Which of 9 crystals of the CsCl type has an elastic constant C12 of 135.3 GPa, within 6.0 GPa? We calculate the elastic constant C12 one candidate at a time with PBEsol in VASP. We start from the volume per atom of each candidate, known from earlier calculations:

| candidate | volume per atom (Å³) |
|---|---|
| LiTl | 19.97 |
| TiPt | 15.48 |
| NaHg | 24.28 |
| MgHg | 20.31 |
| CaPd | 20.91 |
| AuPd | 15.78 |
| MnAu | 15.44 |
| AlFe | 11.53 |
| LaZn | 25.08 |

The choice is guided by earlier results for crystals of the CsCl type, where a larger volume per atom mostly went along with a lower elastic constant C12.

For LiTl, the first crystal calculated, the elastic constant C12 is 25.6 GPa. The result is below the target, which points to a crystal with a smaller volume per atom. For AlFe, with a volume per atom of 11.53 Å³, the value obtained is 145.5 GPa. The last value is too high. A larger volume per atom points to MnAu, at 15.44 Å³, which gives 131.5 GPa. The search is complete: MnAu gives 131.5 GPa, found in three runs.